Crystals of space group Pmmn: looking for a chosen mean nearest-neighbour distance

The aim is to find, among 11 crystals of space group Pmmn, one whose mean nearest-neighbour distance is 2.092 Å to within 0.020 Å. Each candidate is calculated in turn with MACE-MPA-0, using MACE.

The mean atomic mass of each candidate is known beforehand and is shown below.

```
candidate  mean atomic mass (u)
MgHgO2                     64.2
VCu3                       60.4
IrRu                      146.6
AgRu                      104.5
Sr2CaWO6                   49.5
CoSi                       43.5
ScAlN2                     25.0
TiNb                       70.4
Hf2SiC                     99.3
MgCdO2                     42.2
MgZnO2                     30.4
```

Among crystals of space group Pmmn, a higher mean atomic mass has mostly gone with a larger mean nearest-neighbour distance in earlier results. We use that to guide the choice.

The search begins with Hf2SiC. Its mean nearest-neighbour distance is 2.336 Å. Being too high, this points towards a lower mean atomic mass. The candidate VCu3, with a mean atomic mass of 60.4 u, gives 2.567 Å. The result for VCu3 moved away from the target, against the rule of thumb, so the mean atomic mass is clearly not all that counts. We carry on with the search. Being too high, this points towards a lower mean atomic mass. The candidate MgZnO2, with a mean atomic mass of 30.4 u, gives 2.129 Å. From a straight line through the last two results, the target lies at a mean atomic mass of about 27.9 u. The best match left is ScAlN2, with 25.0 u, and it gives 2.093 Å. That fits the target of 2.092 Å, so this crystal is the answer.